This entry seeks, among 9 crystals of space group C2/m, one with a density of 6.5 g/cm³, within 0.2 g/cm³. The density is calculated for one candidate at a time with r2SCAN in the unnamed plane-wave code. The table lists the candidates with their known mean atomic masses.

| candidate | mean atomic mass (u) |
|---|---|
| Ca2TaN3 | 51 |
| Y3Sc4N7 | 39 |
| Li2V2MnFeO8 | 25 |
| ZrHfTiN3 | 60 |
| MgAl3B8 | 16 |
| Zn2Al5 | 38 |
| W2S5O | 68 |
| PdPt3Si8 | 76 |
| Sr4TaRhO8 | 54 |

The choice is guided by earlier results for crystals of space group C2/m: those with a higher mean atomic mass mostly have a higher density. Starting with ZrHfTiN3 gives 8.9 g/cm³. Since the result exceeds the target, Zn2Al5 follows, its mean atomic mass being lower at 38 u. The result is 4.0 g/cm³. On a straight line through the previous two results, the target falls at a mean atomic mass of about 49 u. Next is Ca2TaN3 (51 u), giving 6.5 g/cm³. With 6.5 g/cm³, Ca2TaN3 meets the target of 6.5 g/cm³. The search took three runs.